Calculations with PBE in VASP are used to find at which biaxial strain in the (11-20) plane the density of MgTe (wurtzite) comes to 3.66 g/cm³, within 0.01 g/cm³. Runs could be performed at 0, +0.8, +1.6 and +2.4 % and at no other settings.

To begin with, a run at +2.4 % gives 3.57 g/cm³. The value so far was too low. Since stretching a crystal usually lowers its density, the next run moved to +1.6 %, which gave 3.60 g/cm³.

A straight line through the last two runs reaches the target at about 0.00 %. The nearest available setting is 0 %, which gives 3.66 g/cm³. The target is reached at 0 %, which gives 3.66 g/cm³.

Below, each of the runs described in this section is listed in the order in which it was made.

\begin{tabular}{lr}
\hline
strain (\%) & density (g/cm³) \\
\hline
2.4 & 3.57 \\
1.6 & 3.60 \\
0 & 3.66 \\
\hline
\end{tabular}